Task: find, among 13 crystals of space group P4/nmm that contain arsenic, a crystal whose maximum atomic spin moment is 2.18 μB (tolerance 0.10 μB). Method: PBEsol, program: VASP, one candidate per run. Previous calculations provide the mean nearest-neighbour distance of all candidates. They are collected in the following table.

| candidate | mean nearest-neighbour distance (Å) |
|---|---|
| LaFeAsO | 2.325 |
| MnZnAs | 2.502 |
| CsMnAs | 2.812 |
| Co2As | 2.264 |
| Fe2As | 2.361 |
| NaMnAs | 2.664 |
| Mn2As | 2.405 |
| MnFeAs | 2.361 |
| KMnAs | 2.758 |
| CeMnAsO | 2.342 |
| SmAsSe | 2.853 |
| KCrAs | 2.700 |
| LaCrAsO | 2.388 |

The choice is guided by earlier results for crystals of space group P4/nmm that contain arsenic: in these, a larger mean nearest-neighbour distance mostly comes with a larger maximum atomic spin moment.

First candidate: Mn2As, with 2.91 μB.

The value is above the target. The next candidate, Co2As, has a smaller mean nearest-neighbour distance of 2.264 Å and yields 0.53 μB.

Since the value is below the target, we move to a larger mean nearest-neighbour distance and take Fe2As, whose mean nearest-neighbour distance is 2.361 Å. The result is 2.18 μB.

This crystal meets the target 2.18 μB within the tolerance, so it is the one sought. The search ends after three runs.